A target band gap among crystals of 5 elements

Among 12 crystals of 5 elements, we look for one with a band gap of 0.30 eV, to within 0.07 eV. Calculations use LDA in SIESTA 5.4.2, one candidate per run. The mean atomic mass of each candidate is already known and listed below:

```
candidate            mean atomic mass (u)
Al2GaBSb2As2 (Cm)                   65.98
Rb3Ge3I6Br2Cl (Cm)                  95.40
ZrHf2TiWN5 (Imm2)                   74.99
ZnAlCdAgS4 (I-4)                    55.11
ScTaNbAlO8 (Cm)                     39.48
WMoTe2SeS (P3m1)                   107.67
BaSrZrNbO6 (P4mm)                   50.51
Y2Sc4AlInN8 (P-1)                   38.22
MgZn2CdSn2O8 (C2/m)                 45.21
BiSb2AsTe4S2 (Cm)                  110.19
TaNbWMoAs8 (Cm)                     96.09
ZnAg2GeSe2S2 (Fmm2)                 71.98
```

For crystals of 5 elements, earlier results show that the band gap is mostly smaller where the mean atomic mass is higher. We let this guide the search.

For ZrHf2TiWN5, the first crystal calculated, the band gap is 0.00 eV. That's too low, so next is a crystal with a lower mean atomic mass: Al2GaBSb2As2, at 65.98 u. It gives 0.26 eV. The result is close enough to 0.30 eV, so we have found the crystal we were after.